For CdSe (zinc blende), we search for the share of Cd replaced by Mg that brings the lattice parameter a to 6.04 Å within 0.01 Å. Each run is an r2SCAN calculation in the unnamed plane-wave code. Keep in mind that calculations can be run only at 0, 25, 50, 75 and 100 %, so the answer has to be one of these settings.

We start at 25 % and obtain 6.09 Å.

The value is above the target. With only one point we cannot tell the direction, so we try 75 % next and get 5.99 Å.

From the last two runs, a linear estimate gives about 50 %. At 50 %, the nearest available setting, the result is 6.04 Å.

The result lies within the tolerance, which completes the search after three runs.

The runs discussed above are listed in the table that follows, in the order they were performed.

| share replaced (%) | a (Å) |
|---|---|
| 25 | 6.09 |
| 75 | 5.99 |
| 50 | 6.04 |